**Selecting from crystals of three elements by formation energy**

This section searches 11 crystals of three elements for a formation energy of −0.937 eV/atom, with a tolerance of 0.100 eV/atom. We compute the formation energy of one candidate after another with r2SCAN in the unnamed code. The following table gives, for every candidate, the mean nearest-neighbour distance known from earlier calculations.

| candidate | mean nearest-neighbour distance (Å) |
|---|---|
| Ba3Ta2O8 (R-3m) | 2.03 |
| ReW6Mo (P2/m) | 2.72 |
| SiGe5Pb4 (Imm2) | 2.62 |
| YSc4N5 (C2/m) | 2.23 |
| Zr2Nb4C3 (C2/m) | 2.21 |
| V4C3O (Cmmm) | 2.03 |
| LuAlO3 (R3c) | 1.94 |
| AlCuAg (I4mm) | 2.59 |
| Nb2CS (P6_3/mmc) | 2.31 |
| TaNbGe4 (F222) | 2.62 |
| Ti2InC (P6_3/mmc) | 2.35 |

Earlier calculations on crystals of three elements reveal a trend: the crystals with a larger mean nearest-neighbour distance mostly show a higher formation energy as well. The search follows this trend. A first calculation, for ReW6Mo, returns 0.022 eV/atom. Too high a value calls for a smaller mean nearest-neighbour distance. With 2.59 Å, AlCuAg fits, and its calculation yields −0.092 eV/atom. This result is too high, so we turn to a crystal with a smaller mean nearest-neighbour distance: Ti2InC, whose mean nearest-neighbour distance is 2.35 Å. It gives −0.831 eV/atom. A straight line through the last two results puts the target at a mean nearest-neighbour distance of about 2.32 Å. Among the remaining candidates, Nb2CS comes nearest (2.31 Å), and it gives −0.983 eV/atom. The crystal therefore satisfies the condition, and the search stops here.